**Share of Al replaced by Ga required for a target volume per atom in Al3InO6 (R3)**

The question is which share of Al replaced by Ga brings the volume per atom of Al3InO6 (R3) to 9.9 Å³, within 0.1 Å³. Calculations with PBE in the unnamed plane-wave code answer it. Runs are available only at 0, 33.3, 66.7 and 100 %.

The search begins at 0 %, with a result of 9.7 Å³. The first run used the setting at one end of the range, and its value came out too low. That leaves only the settings on one side, so 66.7 % is tried next. It gives 10.5 Å³. The results at 0 % and 66.7 % enclose the target, so 33.3 %, which lies between them, is tried next. Result: 10.0 Å³. The run at 33.3 % meets the target of 9.9 Å³ with 10.0 Å³, after three runs. Interpolating between the runs gives about 22.2 % for exactly 9.9 Å³.

The table gives every run in chronological order.

| share replaced (%) | volume per atom (Å³) |
|---|---|
| 0 | 9.7 |
| 66.7 | 10.5 |
| 33.3 | 10.0 |